We calculate the band gap of SnO2 (rutile) with PBEsol in VASP 6.6.1 at several values of the pressure until it equals 1.106 eV within 0.030 eV. Runs are possible only at 0, 4, 8 and 12 GPa.

A first run at 12 GPa yields 1.474 eV. Since the first run, at an end setting, already gave a value that is too high, only one side is left. Next: 8 GPa, giving 1.285 eV.

The last two runs, joined by a straight line, point to about 4.2 GPa. At 4 GPa, the closest available, the result is 1.085 eV. This matches 1.106 eV within the tolerance. The search ends after three runs.

Each run described so far appears below, first to last.

```
pressure (GPa)  band gap (eV)
12                      1.474
8                       1.285
4                       1.085
```